Finding the share of Pb replaced by Zn that gives PbS (rock salt) a chosen lattice parameter a

At which share of Pb replaced by Zn does the lattice parameter a of PbS (rock salt) come to 5.65 Å, within 0.04 Å? We determine this with SevenNet-l3i5 in SevenNet. Only the settings 0, 25, 50, 75 and 100 % are open to calculation.

Our first run uses 25 % and returns 5.84 Å. The value is too high. With only one run we cannot tell the direction, so we try 50 % as well and obtain 5.63 Å. With this value inside the tolerance, no further run is needed.